This entry records a search among 14 crystals that contain tin for one with an estimated Vickers hardness of 3.80 GPa, to within 0.20 GPa. Candidates are calculated one after another using PET-MAD-S 1.6 in UPET. From previous calculations, the following values of the bulk modulus are known for the candidates.

```
candidate	bulk modulus (GPa)
GeSn6C5 (R3)	109
Si4GeSn (P3m1)	73
GeSn2C (P-4m2)	80
SiGeSn2 (P-4m2)	54
SiSn (P-3m1)	55
Ge3Sn3N8 (C2)	141
Si2Ge2SnC (Imm2)	94
Si2Ge3Sn (P3m1)	67
Si11Sn (P3m1)	82
SiSn2N4 (P2_1/m)	158
GeSn (zinc blende)	49
Si22SnC (Amm2)	89
Si3Ge2Sn (Imm2)	70
Si6Ge7Sn (R3m)	73
```

In earlier work on crystals that contain tin, crystals with a higher bulk modulus have mostly shown a higher estimated Vickers hardness. The next candidate is chosen with this in mind.

The search began with Si6Ge7Sn. Its estimated Vickers hardness came out as 6.42 GPa.

Too high. Following the rule of thumb, GeSn was chosen next for its lower bulk modulus of 49 GPa, and it gave 3.10 GPa.

The straight line through the two latest results met the target at a bulk modulus of about 54 GPa, and SiGeSn2, at 54 GPa, was the nearest candidate left. It gave 3.68 GPa.

The result matches the target of 3.80 GPa, so this is the crystal that was looked for. The search took three runs.